Matching a wanted maximum atomic spin moment among crystals of space group P2/m

Which of 13 crystals of space group P2/m has a maximum atomic spin moment of 3.15 μB, within 0.10 μB? To answer this, the candidates are calculated one at a time with LDA in SIESTA 5.4.2. These calculations start from structures relaxed with PBEsol. Earlier calculations give the density of states near the Fermi level for every candidate. They are listed below.

```
candidate   DOS within 0.2 eV of the Fermi level (states/eV per atom)
CoNiPd2O4                                                         0.6
MnFe2Ni3                                                          1.1
Ni7Pd                                                             1.7
MnFe3NiPt3                                                        0.8
Fe3NiPt3Ir                                                        0.8
Co5Ni                                                             1.1
CoRh                                                              1.6
MnFeCo3Pd3                                                        1.0
MnFePd3Pt3                                                        0.8
Mn3Ni2Pd                                                          0.7
Fe3CoNiPt3                                                        0.8
MnGaSe2Br                                                         0.3
MnFeNi3Pd3                                                        0.7
```

The choice is guided by earlier results. For crystals of space group P2/m, those with a higher density of states near the Fermi level mostly show a smaller maximum atomic spin moment.

Ni7Pd is the first candidate. Its maximum atomic spin moment is 0.66 μB. This is too low. So the next candidate should have a lower density of states near the Fermi level. It is MnFeCo3Pd3, with a density of states near the Fermi level of 1.0 states/eV per atom. It gives 3.21 μB. This crystal is the one sought. The search took two runs.